The question here is what biaxial strain in the (001) plane brings the birefringence of LiCl (rock salt) to -0.0033, to within 0.0007. Calculations with LDA in Quantum ESPRESSO 7.5 answer it. All structures come from an earlier relaxation with PBEsol. The runs are limited to the following settings: -2, -1, 0, +1 and +2 %.

Starting point 0 %, result 0.0000. Above target. To see which way to go, the next run is at -2 %, with 0.0071. The last two runs, joined by a straight line, hit the target at roughly +0.9 %. +1 % is the nearest setting I can use, and it gives -0.0034. This one is inside the tolerance, and the search ends with three runs.